Which share of Ir replaced by Ag gives YIr (CsCl type) a density of 7.2 g/cm³ within 0.2 g/cm³? Calculations with PBEsol in Quantum ESPRESSO 7.5 answer this. The accessible settings are limited to 0, 33.3, 66.7 and 100 %.

The search begins at 33.3 %, with a result of 10.3 g/cm³. The value is above the target. To see the direction of change, the next run is at 0 %, which gives 12.1 g/cm³. A straight line through the last two runs reaches the target at about 91 %. The nearest available setting is 100 %, which gives 7.1 g/cm³. This is within the tolerance, so the search ends after three runs.